## Maximum zone-centre phonon frequency without LO shift among crystals of three elements

The target is a maximum zone-centre phonon frequency without LO shift of 297 cm⁻¹, within 20 cm⁻¹, among 11 crystals of three elements. Each candidate is calculated in turn with PBEsol, using VASP.

From earlier calculations, the mean nearest-neighbour distance of every candidate is already known:

| candidate | structure | mean nearest-neighbour distance (Å) |
|---|---|---|
| Ga4InN5 | I-4 | 1.97 |
| ZrSiC2 | P-4m2 | 1.99 |
| VWN2 | P-3m1 | 2.09 |
| GaFe3C | Pm-3m | 2.01 |
| CaCoF4 | Cmmm | 2.06 |
| AlIn5As6 | Cm | 2.56 |
| Ga2SbP | P3m1 | 2.43 |
| PtSiPb | half-Heusler | 2.73 |
| Hf2GeO6 | Immm | 2.11 |
| K2CdCl4 | I4/mmm | 2.70 |
| TaSi2B | P3m1 | 2.28 |

Among crystals of three elements, a larger mean nearest-neighbour distance has mostly gone with a lower maximum zone-centre phonon frequency without LO shift in earlier results, and the search uses this to choose.

1. Starting with PtSiPb gives 176 cm⁻¹.
2. With the result too low, AlIn5As6 is chosen for its smaller mean nearest-neighbour distance of 2.56 Å. It returns 328 cm⁻¹.
3. Since the result exceeds the target, K2CdCl4 follows, its mean nearest-neighbour distance being larger at 2.70 Å. The result is 262 cm⁻¹.

Search outcome: based on the results so far and the rule that guided the search, the wanted crystal should have a mean nearest-neighbour distance between 2.56 Å and 2.70 Å. None of the untried candidates falls in that range. The closest result was that of AlIn5As6, at 328 cm⁻¹.